To find which of 9 crystals of four elements reaches a formation energy of -0.9321 eV/atom (within 0.0500 eV/atom), I calculated candidates one after the other using LDA in GPAW 26.7.0. The table below collects the mean nearest-neighbour distance of the candidates from earlier calculations.

```
candidate	structure	mean nearest-neighbour distance (Å)
ZrHfSiGe	Pmm2	2.693
SrZnAsF	P4/nmm	2.476
VCu3SeS3	R3m	2.224
BaCdPF	P4/nmm	2.624
NaLiCu2Se2	P4mm	2.573
Al3NiRhIr	P4mm	2.517
GaBiTeO6	P312	1.971
GeBi2Te3Se	Imm2	2.810
NbVCN	P3m1	2.087
```

To choose, I relied on what earlier results show for crystals of four elements: where the mean nearest-neighbour distance is larger, the formation energy is mostly higher too.

Starting with NaLiCu2Se2, I got a formation energy of -0.6322 eV/atom.

Too high, so I picked SrZnAsF, whose mean nearest-neighbour distance of 2.476 Å is smaller. Its result was -2.0055 eV/atom.

A straight line through the last two results puts the target at a mean nearest-neighbour distance of about 2.552 Å. Of the candidates left, Al3NiRhIr comes nearest (2.517 Å), and it gave -0.8905 eV/atom.

Since this is within the tolerance, this crystal is the answer, found after three runs.